# Tuning the mean nearest-neighbour distance of Si6GeC (Cm) through the thickness of a film with (010) faces

At which thickness of a film with (010) faces does Si6GeC (Cm) attain a mean nearest-neighbour distance of 2.0987 Å within 0.0010 Å? I address this question with r2SCAN in VASP 6.6.1. Only the settings 3.7, 5.5, 7.3 and 9.1 Å could be computed, so the answer has to be chosen from among them.

At 9.1 Å, the first calculation yields 2.1131 Å.

I began at an extreme of the setting range and obtained a value above the target. That left settings on one side only, and I continued with 7.3 Å, which yielded 2.1018 Å.

The change was in the right direction yet too small. I move further, to 5.5 Å, and obtain 2.0981 Å.

This matches the target of 2.0987 Å within the tolerance, so I stopped the search after three runs.